# Which of the crystals of space group Amm2 has the wanted density

Goal: find, among 8 crystals of space group Amm2, a crystal whose density is 11.527 g/cm³ within 0.300 g/cm³. Calculations use optPBE-vdW in VASP 6.6.1, one candidate at a time.

The mean atomic mass of each candidate is already known and is listed below.

| candidate | mean atomic mass (u) |
|---|---|
| ZrNbW2N2 | 97 |
| ZrTiW2N2 | 89 |
| ScAl3N4 | 23 |
| BaTiO3 | 47 |
| Sc3AlN4 | 27 |
| ZrW2MoN2 | 97 |
| ZrVW2N2 | 90 |
| Zn4AlGaAg2Se8 | 75 |

Guiding the choice: in earlier results for crystals of space group Amm2, those with a higher mean atomic mass mostly had a higher density.

For ZrTiW2N2, the first candidate, the calculated density is 11.007 g/cm³. The result lies below the target, so the search moves to a higher mean atomic mass. ZrVW2N2, at 90 u, gives 11.414 g/cm³. This is the crystal we were looking for, so the search stops here.